Runs with LDA in Quantum ESPRESSO are used to find the biaxial strain in the (0001) plane that brings the minimum direct gap of WMoS4 (P-6m2) to 1.82 eV, within 0.04 eV. The choice is limited to -3, -1.5, 0, +1.5 and +3 %, since runs are possible only there.

The first result, at 0 %, is 1.61 eV. The value is too low. With one run the direction is unknown, so a second is made at +1.5 %, giving 1.44 eV.

The last two runs, joined by a straight line, point to about -1.9 %. At -1.5 %, the nearest available setting, the value is 1.81 eV. The search therefore ends, since the result is within the tolerance.